To find the pressure at which InPbTe (R-3m) has a lattice parameter a of 4.4622 Å (within 0.0200 Å), I ran rev-vdW-DF2 calculations in VASP. Runs are restricted to the following settings: 0, 1.5, 3, 4.5 and 6 GPa.

The first run is at 0 GPa and gives 4.5403 Å. So far the value is too high. The next setting follows from the fact that pressure usually shortens the lattice parameters, which points to 3 GPa. Its result is 4.3801 Å.

The straight line through the two most recent points crosses the target at about 1.5 GPa. Running at 1.5 GPa, the nearest option, gives 4.4545 Å. The value is acceptably close to 4.4622 Å, so no further runs are needed.